To find a crystal among 11 elemental crystals whose density of states near the Fermi level equals 0.355 states/eV per atom within 0.030 states/eV per atom, we calculated the density of states near the Fermi level candidate by candidate using PBE+D3(BJ) in CP2K. The candidates and their volume per atom, taken from earlier calculations, are summarised in the following table.

| candidate | structure | volume per atom (Å³) |
|---|---|---|
| Cs | bcc | 116.3 |
| Se | Pm-3m | 21.9 |
| Cu | fcc | 11.5 |
| Cs | fcc | 116.5 |
| Ba | bcc | 61.8 |
| Ge | diamond | 23.3 |
| Mg | bcc | 22.4 |
| Bi | Pm-3m | 34.2 |
| Ge | I4_1/amd | 18.9 |
| Cu | hcp | 11.5 |
| Au | hcp | 17.2 |

Earlier results for elemental crystals link a larger volume per atom to a higher density of states near the Fermi level in most cases, and this tendency served as a guide in choosing among them.

1. We began with Bi, for which the calculation yields 0.545 states/eV per atom.
2. The value exceeds the target, and we therefore selected Cu (fcc), whose volume per atom of 11.5 Å³ is smaller. Its calculation gives 0.290 states/eV per atom.
3. A straight line through the last two results puts the target at a volume per atom of about 17.3 Å³. Of those left, Au comes nearest (17.2 Å³), and it gives 0.309 states/eV per atom.
4. As the value lies below the target, the search continued with Mg, which has a larger volume per atom of 22.4 Å³ and gives 0.372 states/eV per atom.

This candidate is accordingly the crystal in question, which brought the search to an end.